### Target lattice parameter a for ReB2 (P6_3/mmc): a scan over pressure

At which pressure does ReB2 (P6_3/mmc) have a lattice parameter a of 2.8630 Å, to within 0.0020 Å? We address this with PBE calculations in Quantum ESPRESSO. Only the settings 0, 4, 8, 12 and 16 GPa were available for the runs.

Run one is at 4 GPa, with a result of 2.8982 Å.

The result so far is too high. It is known that pressure usually shortens the lattice parameters. The next run therefore uses 12 GPa. It gives 2.8741 Å.

By a linear estimate, the target lies at roughly 15.7 GPa. The run is made at 16 GPa, the nearest available setting. It returns 2.8628 Å.

This is close enough to the target value of 2.8630 Å. The search therefore ends.